Runs in VASP with PBE are used to find the strain along [0001] under uniaxial stress at which the maximum atomic spin moment of MnSnSe3 (R3) comes to 4.019 μB, to within 0.005 μB. The available settings are -2, -1, 0, +1 and +2 %, and no others.

Starting at −1 %, the value comes out at 3.973 μB. Too low. The direction is not yet known, so a second run is made at 0 %. It gives 3.997 μB.

A straight line through the two latest points meets the target at roughly +0.9 %. Next is +1 %, the nearest available, giving 4.020 μB. The result is within the tolerance. The search is complete after three runs.